The aim is to find the biaxial strain in the (010) plane at which the volume per atom of AlGa4In3As8 (Pm) reaches 24.15 Å³, within 0.05 Å³. This is determined by a series of OFR2 calculations in VASP. Calculations are available only at the following settings: -1, 0, +1 and +2 %.

The first run, at 0 %, gives 24.49 Å³.

So far the value is too high. It is known that stretching a crystal usually gives it more volume. The search therefore moves to −1 %, and the result is 24.17 Å³.

This agrees with the target of 24.15 Å³ within the tolerance, and the search ends after two runs.